**A wanted band gap for RbI (rock salt) by adjusting the pressure**

Calculations with r2SCAN in VASP 6.6.1 are used to find the pressure at which the band gap of RbI (rock salt) equals 4.613 eV within 0.010 eV. Runs are restricted to 0, 0.5, 1 and 1.5 GPa, and the search is confined to these settings.

Starting at 0 GPa, the result is 4.442 eV.

The search began at the limit of the available settings, and the result there was too low. With only one direction left open, the next run took 0.5 GPa and returned 4.536 eV.

A linear estimate puts the target at roughly 0.91 GPa, so the next run is at 1 GPa, the closest setting. It gives 4.619 eV.

This is within the tolerance. The search is complete after three runs.